Here we look for a pressure that brings the density of NaCl (rock salt) to 2.31 g/cm³. The tolerance is 0.01 g/cm³. The runs use PET-OMat-S+D3(BJ) in UPET. Keep the available settings in mind. They are 0, 1, 2, 3 and 4 GPa, and nothing in between.

The first run, at 3 GPa, gives 2.45 g/cm³. The last value was too high. Since pressure raises the density, the right move is toward 1 GPa. The result there is 2.32 g/cm³. That falls within the tolerance. We are done after two runs.